Which of 8 crystals of space group I4/mmm has an effective electron mass of 0.293 mₑ, give or take 0.020 mₑ? To answer this, we calculate the effective electron mass of one candidate after another, using PBEsol in FLEUR MaX-R8.1. The structures entering these calculations come from an earlier relaxation with PBE. The following table shows the band gap for each candidate, as obtained in earlier calculations.

| candidate | band gap (eV) |
|---|---|
| SrCa2F6 | 6.733 |
| Na4LiF5 | 5.980 |
| Pb3SeS2 | 0.340 |
| YSc2InN4 | 0.640 |
| Ba4PbO5 | 1.173 |
| Bi2SeO2 | 0.324 |
| Li2PdH4 | 1.247 |
| Sr4Sb2O | 0.961 |

Since earlier results for crystals of space group I4/mmm show that those with a larger band gap mostly have a larger effective electron mass, we let the band gap guide our choice.

We start with Bi2SeO2, whose effective electron mass comes out as 0.153 mₑ.

That falls short of the target, so we move to Li2PdH4, which has a larger band gap of 1.247 eV. The calculation gives 0.339 mₑ.

A straight line through the last two results puts the target at a band gap of about 1.019 eV. Nearest remaining: Sr4Sb2O (0.961 eV), which gives 0.219 mₑ.

Too low. A crystal with a larger band gap should bring us closer, so we try Ba4PbO5 with 1.173 eV, which gives 0.281 mₑ.

This matches the target of 0.293 mₑ, so the search stops after four runs.